Setting biaxial strain in the (010) plane to reach a given density in Al8Cu3Ru (C222)

Task: find the biaxial strain in the (010) plane at which the density of Al8Cu3Ru (C222) reaches 4.78 g/cm³, within 0.01 g/cm³. Calculations with LDA in VASP. Runs are available only at -1, 0, +1 and +2 %.

First run at -1 % gives 4.91 g/cm³. Value so far is too high. Since stretching a crystal usually lowers its density, the next setting is +1 %, which gives 4.81 g/cm³. A line through the last two results gives about +1.6 %. Nearest setting is +2 %, result 4.77 g/cm³. That meets the tolerance. No further runs needed.